I wanted one of 12 crystals that contain zinc with an elastic constant C11 of 129.43 GPa, within 2.00 GPa. The candidates were calculated one by one with Stillinger-Weber in LAMMPS.

The table below lists the mean nearest-neighbour distance of each candidate, as known from earlier calculations.

```
candidate     structure  mean nearest-neighbour distance (Å)
ZnHg4Se5            R3m                               2.5719
Zn2TeSe            P3m1                               2.5099
Zn3CdSe2S2         P3m1                               2.4213
ZnCd2Te3           P3m1                               2.7157
ZnCdHg2Te2S2       P3m1                               2.5375
ZnHgS2            P-4m2                               2.4015
Zn5Te2Se3           R3m                               2.4955
Zn5CdS6            P3m1                               2.3476
Zn2Hg2TeSe2S        R3m                               2.5098
Zn3CdSe4          P-43m                               2.4806
Zn3Cd3TeS5         P3m1                               2.4181
ZnHgS2             P3m1                               2.3875
```

Looking at earlier results for crystals that contain zinc, those with a larger mean nearest-neighbour distance tend to have a lower elastic constant C11. I used that to pick candidates. The first calculation is for Zn3CdSe4. It gives 100.48 GPa. Too low. Moving to a smaller mean nearest-neighbour distance, the next candidate is ZnHgS2 (P3m1) (2.3875 Å), which gives 130.34 GPa. This one meets the target of 129.43 GPa, so the search ends here after two runs.